This entry records a search among 8 single layers for one with an effective hole mass of 0.46 mₑ, to within 0.01 mₑ. Candidates are calculated one after another using PBE in PySCF. The structures used here are those obtained from a relaxation with PBEsol. The candidates and their band gap, as obtained in earlier calculations, are as follows.

<table>
<tr><th>candidate</th><th>band gap (eV)</th></tr>
<tr><td>Mo2Se3S</td><td>1.61</td></tr>
<tr><td>Sn4TeSeS2</td><td>0.88</td></tr>
<tr><td>W3MoTe8</td><td>1.21</td></tr>
<tr><td>Sn2Se3S</td><td>0.82</td></tr>
<tr><td>Pb4TeSeS2</td><td>1.19</td></tr>
<tr><td>W2Se3S</td><td>1.73</td></tr>
<tr><td>Ge4TeSeS2</td><td>0.95</td></tr>
<tr><td>AlGaTl2Te2Se2</td><td>0.84</td></tr>
</table>

In earlier work on single layers, crystals with a larger band gap have mostly shown a larger effective hole mass. The next candidate is chosen with this in mind. The search began with Ge4TeSeS2. Its effective hole mass came out as 0.18 mₑ. The result falls short of the target. The next candidate is therefore Mo2Se3S, whose band gap is larger at 1.61 eV. Its result was 0.64 mₑ. Too high. Following the rule of thumb, W3MoTe8 was chosen next for its smaller band gap of 1.21 eV, and it gave 0.47 mₑ. This identifies the crystal in question, and no further candidates were examined.